**Selection by electronic permittivity within a set of crystals of space group P-3m1**

This search covers 13 crystals of space group P-3m1. The target is an electronic permittivity of 4.988, within 0.200. PBE calculations in VASP are run for one candidate at a time. The table below gives the band gap of each candidate, taken from earlier calculations.

```
candidate     band gap (eV)
Rb3BrCl2                4.4
BaSr2Ti3O9              1.8
YScAl2O6                3.8
CsCu3O2                 1.4
Rb2PdC2                 1.5
SrMg2Sb2                1.0
KTlBr2                  3.2
BaSr2HfTi2O9            2.2
KTlCl2                  3.7
Ba3Nb2ZnO9              2.9
SrMg2N2                 1.7
BaMg2P2                 1.1
Na3I2Cl                 3.3
```

The choice of candidates follows a trend seen in earlier results for crystals of space group P-3m1. In these, a larger band gap usually comes with a lower electronic permittivity. The first candidate is KTlCl2. Its electronic permittivity comes out as 3.039. The result falls short of the target. So we choose Ba3Nb2ZnO9, whose band gap is smaller at 2.9 eV. Its result is 5.092. The tolerance is met by this crystal. The search took two runs in total.